**Which biaxial strain in the (100) plane gives ScNbH2 (Pmmm) the maximum zone-centre phonon frequency without LO shift I want**

I wanted the biaxial strain in the (100) plane at which ScNbH2 (Pmmm) has a maximum zone-centre phonon frequency without LO shift of 1397.3 cm⁻¹, to within 5.0 cm⁻¹. To find it, I ran PBE in VASP 6.6.1. I have 0, +1.2, +2.4 and +3.6 % to choose from when setting up runs, and nothing in between.

I started at +3.6 %, which gives 1330.9 cm⁻¹. The next run uses +2.4 % and gives 1356.6 cm⁻¹. I chose it because the first run, made at the extreme setting, gave a result that was too low, so only settings on one side were left.

A straight line through the last two runs reaches the target at about +0.5 %. The nearest setting available is 0 %, which gives 1406.3 cm⁻¹. Since 0 % and +2.4 % bracket the target, the next run is at +1.2 %, between them, giving 1381.8 cm⁻¹. I stopped here without a setting that works. The neighbours 0 % and +1.2 % give results on either side of 1397.3 cm⁻¹, and neither falls within the tolerance. 0 % comes closest with 1406.3 cm⁻¹. Interpolating linearly between them gives about +0.4 %.